For Si5Ge6Sn (Cm), the strain along [100] under uniaxial stress is varied until the mean nearest-neighbour distance equals 2.4112 Å within 0.0020 Å. All runs use PET-OMAD-S in UPET 0.3.1. The available settings are limited to -2.4, -1.2, 0, +1.2 and +2.4 %.

The search begins at -2.4 %, which gives 2.3895 Å. So far the result is too low. It is known that stretching a crystal usually moves its atoms apart. The next setting was therefore -1.2 %, which gave 2.3984 Å. A straight line through the last two runs reaches the target at about +0.5 %. The nearest available setting, 0 %, gives 2.4077 Å. The last step went the right way, but not far enough. Further on, +2.4 % gives 2.4203 Å. A straight line through the two latest results meets the target at about +0.7 %. The setting +1.2 % is taken as nearest and gives 2.4156 Å. The search ends without a match. Between 0 % and +1.2 %, which are adjacent settings, the target of 2.4112 Å is crossed, but neither result is within the tolerance. Closest: 0 %, giving 2.4077 Å. By linear interpolation, the target would be reached at about +0.5 %.